### The volume per atom of WMoS4 (P-6m2) as a function of strain along [1-100] under uniaxial stress

At which strain along [1-100] under uniaxial stress does the volume per atom of WMoS4 (P-6m2) reach 18.00 Å³, within 0.02 Å³? This is answered by calculations with PET-MAD-S 1.6+D3(BJ) in UPET. For this question, the available settings are -2, -1, 0, +1 and +2 % only.

A first calculation at −1 % gives 17.77 Å³.

Result so far: too low. Physical basis for the next step: stretching a crystal usually gives it more volume. Next setting: +1 %, giving 17.99 Å³.

This meets the target of 18.00 Å³ within the tolerance. The search is complete.